At which biaxial strain in the (001) plane does the in-plane stress of TmZn (CsCl type) reach 0.7 GPa, within 0.1 GPa? We answer this with calculations using CHGNet 0.3.0 in the chgnet package. Runs are available at -2.4, -1.2, +1.2 and +2.4 % and at no other settings.

We start at −1.2 % and get −0.6 GPa.

It helps to recall that more stretching needs more tensile stress. With the value too low, this points us toward +1.2 %, which gives 0.7 GPa.

This is within the tolerance of the target, so the search ends here after two runs.